### Which of the crystals that contain tantalum reaches a given volume per atom

Which of 13 crystals that contain tantalum has a volume per atom of 11.9 Å³, within 0.2 Å³? This is answered by calculating the volume per atom of one candidate at a time, with SCAN in VASP 6.6.1. Each candidate's mean atomic mass was available from the start and is listed below.

```
candidate	mean atomic mass (u)
Ta3Ni (Cu3Au type)	150.4
TaW (Cmme)	182.4
HfTaNb2N4 (P2/m)	75.2
Ta5VN6 (P-6)	86.6
TaC (P-62m)	96.5
LuTaO4 (P2_1)	70.0
TaIr3 (Cu3Au type)	189.4
TiTa2N (P4/nmm)	105.9
TaSiC2 (P6_3mc)	58.3
TaNbGe (P3m1)	115.5
TaCo2Cu (P4/mmm)	90.6
TaPd (R-3m)	143.7
TaNb2N3 (R32)	68.1
```

Earlier results for crystals that contain tantalum show that those with a higher mean atomic mass mostly have a larger volume per atom. This guides the choice of candidates.

The first candidate is TaIr3, and its volume per atom comes out as 14.3 Å³. The last result is too high, so a crystal with a lower mean atomic mass is next: TaPd, whose mean atomic mass is 143.7 u. It gives 16.0 Å³. Contrary to the rule of thumb, TaPd moved the result away from the target. The mean atomic mass alone does not decide the outcome, and the search goes on. To bring the result down, the search picks a crystal with a lower mean atomic mass: LuTaO4 (70.0 u). It gives 11.5 Å³. By a linear estimate from the last two results, the target corresponds to a mean atomic mass near 76.6 u. The closest remaining candidate is HfTaNb2N4 (75.2 u), which yields 10.8 Å³. Against the rule of thumb, the result moved away from the target with HfTaNb2N4. The mean atomic mass does not account for everything, so the search goes on. To bring the result up, the search picks a crystal with a higher mean atomic mass: TaC (96.5 u). It gives 12.0 Å³. This is the crystal that was looked for, found after five runs.